At which biaxial strain in the (001) plane does the density of Zr2HfTiO8 (P2/m) come to 6.07 g/cm³, within a tolerance of 0.01 g/cm³? This is established through calculations with r2SCAN using the unnamed plane-wave code. For this purpose, computations are limited to the values -1, 0, +1 and +2 %.

A first calculation is carried out at 0 % and returns 6.11 g/cm³. It is known that stretching a crystal usually lowers its density. As the value at this stage is too high, the search proceeds to +2 %, which gives 6.02 g/cm³. According to a linear estimate from the last two runs, the target lies at about +0.9 %. The calculation is carried out at +1 %, the nearest available setting, and produces 6.06 g/cm³. With this result the target of 6.07 g/cm³ is met within the tolerance, and the search is complete.